Question: at which strain along [010] under uniaxial stress does the density of Ti4CN3 (Cmmm) reach 5.419 g/cm³, within 0.006 g/cm³? Answered by calculations with PBEsol in VASP 6.6.1. The calculations can be done at -1.6, -0.8, 0, +0.8 and +1.6 % and at no other settings.

The first calculation, at 0 %, yields 5.394 g/cm³. With the value too low, −1.6 % is taken next, since stretching a crystal usually lowers its density. Obtained: 5.448 g/cm³. Straight-line estimate: −0.74 %. Next run at the nearest available setting, −0.8 %. Result 5.421 g/cm³. That meets the target 5.419 g/cm³ within tolerance. Search stopped after three runs.